Biaxial strain in its plane as a means of setting the electron affinity of CdCl2 (single layer)

The aim is to find the biaxial strain in its plane at which CdCl2 (single layer) has an electron affinity of 3.946 eV, to within 0.007 eV. Calculations were carried out with PBEsol in VASP 6.6.1. Only the following settings can be computed: -0.8, 0, +0.8 and +1.6 %.

A first calculation at +1.6 % gives a value of 4.045 eV.

With the first run at the outermost setting and its value too high, only settings on the opposite side are left to consider. The next run, at +0.8 %, gives 3.992 eV.

A linear estimate from the last two results places the target near +0.11 %, so the next run is made at 0 %, yielding 3.943 eV.

The result is within the tolerance, so no further runs are needed. The search required three runs in total.

The runs described above are listed below in the order in which they were carried out.

| strain (%) | electron affinity (eV) |
|---|---|
| 1.6 | 4.045 |
| 0.8 | 3.992 |
| 0 | 3.943 |